**Finding the pressure that gives Pb4TeSe2S (Pmm2) the wanted lattice parameter c**

We looked for the pressure at which the lattice parameter c of Pb4TeSe2S (Pmm2) comes to 4.2946 Å, give or take 0.0090 Å. All runs were done with PBEsol in Quantum ESPRESSO. Keep in mind that results exist only at 0, 1.5, 3 and 4.5 GPa.

Starting at 4.5 GPa, we get 4.2399 Å. The value so far is too low. Since pressure usually shortens the lattice parameters, the next setting to try is 3 GPa, which gives 4.2711 Å. A linear estimate from the last two runs points to about 1.9 GPa. We use 1.5 GPa, the closest setting available, and get 4.3142 Å. Between the neighbouring settings 1.5 GPa and 3 GPa the result passes the target of 4.2946 Å, but both miss it by more than the tolerance. So no setting fits. The closest one is 1.5 GPa, with 4.3142 Å, and a straight line between the two results crosses the target at about 2.2 GPa.